### The band gap of Al3Ga3Bi2Sb3As (Cm) as a function of pressure

This exercise finds the pressure giving Al3Ga3Bi2Sb3As (Cm) a band gap of 0.272 eV, within 0.020 eV. All runs are PBE calculations in VASP 6.6.1. The choice of settings is limited to 0, 3, 4.5 and 6 GPa.

A first run at 0 GPa returns 0.000 eV. The first result, taken at an end of the range, was too low. This leaves only one direction open. Running with 3 GPa gives 0.281 eV.

The value is close enough to the target, so the search ends after two runs. An interpolation between the runs places exactly 0.272 eV at about 2.90 GPa.